### Search among crystals of four elements for a specified formation energy

Among 15 crystals of four elements, the one with a formation energy of −3.149 eV/atom, within 0.100 eV/atom, was sought. The formation energy was calculated for one candidate at a time at the SevenNet-l3i5 level with SevenNet.

The mean atomic mass of each candidate, which is already known, is listed in the following table.

```
candidate            mean atomic mass (u)
Li4ZrS3O (Cmc2_1)                    25.7
AlGa3Sb3P (P3m1)                     79.1
In3AgAs2Se2 (P-4m2)                  95.0
MgHg2Te2Se (I-4m2)                  126.6
CoNiSiGe (P2_1/m)                    54.6
La2ZrS2N2 (P-6m2)                    65.9
CaIrS2O (Cmcm)                       62.5
Cd8Te3Se3S2 (Pmm2)                   98.9
Ba3TaPb2O9 (P4/mmm)                  76.8
Sr2MgZnF8 (P4/mmm)                   34.7
Sr2ZrHfO6 (Pmna)                     54.1
AlGa3In2N6 (P31m)                    45.8
NiAg4PdSn2 (Pm)                     104.3
NaSb3H2O9 (P-1)                      35.6
LuYNi4Si4 (C2/m)                     61.1
```

Among crystals of four elements, a higher mean atomic mass has been found in earlier results to go mostly with a higher formation energy, and the selection was guided accordingly. A value of −0.860 eV/atom was obtained for the first candidate, LuYNi4Si4. Since the value exceeded the target, Sr2MgZnF8, with a lower mean atomic mass of 34.7 u, was calculated next, yielding −3.303 eV/atom. Fitting a straight line to the last two results pointed to a mean atomic mass of about 36.4 u. Next was NaSb3H2O9, with 35.6 u, the nearest available. Result: −1.239 eV/atom. The search did not yield the wanted crystal. According to the rule followed and the results collected, its mean atomic mass should lie between 34.7 u and 35.6 u. No candidate that remains untried has a mean atomic mass in this interval. The closest result was obtained for Sr2MgZnF8, for which −3.303 eV/atom was computed.